## Search over biaxial strain in the (001) plane for a chosen band gap of In8AsP7 (Fmm2)

At which biaxial strain in the (001) plane does the band gap of In8AsP7 (Fmm2) reach 0.219 eV, within 0.010 eV? I answer this with PBEsol calculations in GPAW. The workflow only runs at a fixed set of settings, so I can choose among -1, 0, +1 and +2 % and no other values.

At +1 %, the first calculation yields 0.324 eV. Too high so far. I need a second point to see the direction, and the run at 0 % gives 0.433 eV. Drawing a straight line through the last two points, I expect the target at about +2.0 %. The run at +2 %, the nearest setting, gives 0.216 eV. That is within the tolerance, so the search stops here.